Question: at which strain along [100] under uniaxial stress does the density of PdPtSi2 (Pmn2_1) reach 10.116 g/cm³, within 0.006 g/cm³? Answered by calculations with PBEsol in Quantum ESPRESSO. Only the following settings are open for runs: -1.2, 0, +1.2 and +2.4 %.

First run at 0 %: 10.101 g/cm³.

Value too low at this point. Because stretching a crystal usually lowers its density, the correction points toward -1.2 %. Run at -1.2 %: 10.132 g/cm³.

The target 10.116 g/cm³ falls between the results of the neighbouring settings -1.2 % and 0 %. Neither is within tolerance. Best available: 0 %, 10.101 g/cm³. By linear interpolation the target would be reached near -0.6 %.